For In5AsP2N2 (I-4m2), the mean nearest-neighbour distance depends on biaxial strain in the (001) plane. The aim is a value of 2.358 Å, within 0.001 Å. The calculations are done with PBEsol in CP2K. The settings at which a calculation may be performed are restricted to -2, -1, 0, +1 and +2 %.

The first result is 2.371 Å. It comes from the run at 0 %.

So far the result was too high. It is known that stretching a crystal usually moves its atoms apart. That pointed to −1 % as the next setting. The run gave 2.365 Å.

A linear estimate from the last two runs points to about −2.2 %. The run at −2 % is the nearest possible. Its value is 2.359 Å.

The target is met within the tolerance. That ends the search after three runs.